The strain normal to the plane of ScGaN2 (P3m1) should come to -1.37 %, within 0.20 %. The question is which biaxial strain in the (0001) plane achieves this. Runs with PBEsol in VASP 6.6.1 are used to find out. The search is limited to -2, -1, +1 and +2 %. Runs cannot be made at any other setting.

At +2 %, the first calculation gives -2.71 %. The value so far is too low. It is known that a crystal that is stretched in a plane usually gets thinner across it. The next setting is therefore +1 %. It gives -1.28 %. The result meets the target of -1.37 % within the tolerance. The search stops after two runs. Exactly -1.37 % would lie at about +1.06 %. This follows from interpolation between the runs.